We search 11 crystals that contain germanium for one with a band gap of 0.60 eV, within 0.10 eV, and calculate each candidate in turn with PBEsol+D3(BJ) in SIESTA 5.4.2. A relaxation with PBEsol provides the crystal structures for these calculations.

The known mean atomic mass of every candidate appears in the following table.

| candidate | mean atomic mass (u) |
|---|---|
| In2Ge2O7 (C2/m) | 44 |
| Ge3SnO8 (Immm) | 39 |
| GeSnO4 (I4_1md) | 43 |
| ZnGeN2 (R3m) | 42 |
| GeO2 (C2/c) | 35 |
| Na3AlGeSe (Ima2) | 41 |
| Ag2GeS3 (Cmc2_1) | 64 |
| SiGeO4 (I4_1md) | 27 |
| Si3Ge3N8 (P-6) | 30 |
| MgGeO3 (Pnma) | 29 |
| Zn2GeSnO6 (R3) | 42 |

Earlier results for crystals that contain germanium show that those with a higher mean atomic mass mostly have a smaller band gap. We use this to guide the choice.

We start with GeO2, which gives 3.49 eV. We need a lower result, so we take Ag2GeS3, with a higher mean atomic mass of 64 u. The calculation gives 0.56 eV. The search ends with Ag2GeS3, which gives 0.56 eV.